**Controlling the Young's modulus of PbSe (rock salt) by share of Pb replaced by Cd**

For PbSe (rock salt), we seek the share of Pb replaced by Cd at which the Young's modulus comes to 56.8 GPa within 0.8 GPa, using PET-OMAD-S calculations in UPET 0.3.1. Calculations are available only at 0, 25, 50 and 75 %, so the answer must be chosen from these settings.

A first calculation at 25 % yields 61.3 GPa. This is too high, and one run does not show which way to go, so a second run follows at 75 %. It gives 72.6 GPa. The last two points, joined by a straight line, meet the target at roughly 5 %. The closest available setting is 0 %, with a result of 56.4 GPa. This meets the target of 56.8 GPa within the tolerance, and no further runs are needed.